## Setting the density of GaInN2 (P-4m2) by biaxial strain in the (001) plane

Target: a density of 6.45 g/cm³ for GaInN2 (P-4m2), to within 0.01 g/cm³, by varying the biaxial strain in the (001) plane. Calculations were done with PBE in VASP. We can carry out calculations at -3, -2, -1 and 0 %, and at no other settings.

A first calculation at 0 % yields 6.39 g/cm³. At this stage the value is too low. Given that stretching a crystal usually lowers its density, the next setting is -1 %, at 6.45 g/cm³. This is close enough to 6.45 g/cm³, and the search ends after two runs.